**Finding the biaxial strain in the (010) plane at which SrRuO3 (Imma) has a desired mean nearest-neighbour distance**

To establish the biaxial strain in the (010) plane at which the mean nearest-neighbour distance of SrRuO3 (Imma) equaled 2.1014 Å to within 0.0020 Å, a series of PET-OMat-S calculations was run in UPET. Only the settings -2, -1, 0, +1 and +2 % were available for the calculations.

The starting point was −2 %, with a result of 2.0749 Å. It is known that stretching a crystal usually moves its atoms apart. As the current value was too low, 0 % was tried next and yielded 2.1013 Å. With this value within the tolerance, the search ended.